Picking one of the crystals of 5 elements by its effective electron mass

The question here is which of 12 crystals of 5 elements has an effective electron mass of 0.40 mₑ, within 0.02 mₑ, where the effective electron mass is calculated with r2SCAN in VASP 6.6.1 one candidate at a time. We start from the band gap of each candidate, which earlier calculations provide, as shown in the following table.

```
candidate      structure  band gap (eV)
Ba2Ca2BiSbS         I4mm           0.86
NaIn2CuTe2Se2         C2           0.66
ScAlGaInAs4           Pm           0.98
AlGa2In3As2P4         Cm           1.15
CsCdCO3F           P-6m2           2.06
KMnCO3F            P-6m2           2.88
HfAl4Si2GeO14         Cm           4.67
Na2InH4IO4        P4/nmm           3.71
Zn2BeCdTe2Se2       Cmm2           1.67
RbCdHCO3           P-6m2           1.58
TaAlSiGeO8         I-4m2           4.27
Ba2SrCaZr4O12     I4/mmm           3.79
```

Since earlier results for crystals of 5 elements show that those with a larger band gap mostly have a larger effective electron mass, we let the band gap guide which candidate comes next.

For Zn2BeCdTe2Se2, the first candidate, the calculation yields 0.16 mₑ. Below target. The next choice is KMnCO3F, with a larger band gap of 2.88 eV. Its result is 0.50 mₑ. From a straight line through the previous two points, the target should correspond to a band gap near 2.52 eV. CsCdCO3F, with 2.06 eV, is the closest candidate left and comes out at 0.41 mₑ. This crystal meets the tolerance, and the search closes after three runs.